Calculations with PET-OMat-S+D3(BJ) in UPET are used to determine the share of Ga replaced by Al at which the lattice parameter a of Ga2In2Se3S (P3m1) equals 3.853 Å, within 0.001 Å. Runs can be performed at 0, 25, 50, 75 and 100 %, and at no other setting.

A first calculation at 75 % gives 3.842 Å.

This is below the target, and a single run does not show which way to go, so a second run is made at 100 %. It gives 3.838 Å.

A straight line through the last two runs reaches the target at about 6 %. The nearest available setting is 0 %, which gives 3.860 Å.

Linear estimation from the last two runs places the target near 32 %. The closest available setting, 25 %, gives 3.853 Å.

This is within the tolerance, and the search was stopped after four runs.